**On the biaxial strain in the (0001) plane required for a chosen strain normal to the plane in AlN (wurtzite)**

For AlN (wurtzite), we seek the biaxial strain in the (0001) plane that yields a strain normal to the plane of -0.49 % to within 0.10 %, by means of PET-OMat-S calculations in UPET. The search is restricted to the discrete settings -2, -1, +1 and +2 %.

A first run is performed at +2 % and gives -1.11 %. The result to date is too low. It is established that a crystal that is stretched in a plane usually gets thinner across it, so the search continues with -1 %, for which a value of 0.46 % is obtained.

A linear estimate based on the last two runs places the target near +0.8 %. The closest setting available is +1 %, which yields -0.52 %. The result agrees with -0.49 % to within the tolerance, so the search ends here, after three runs in total.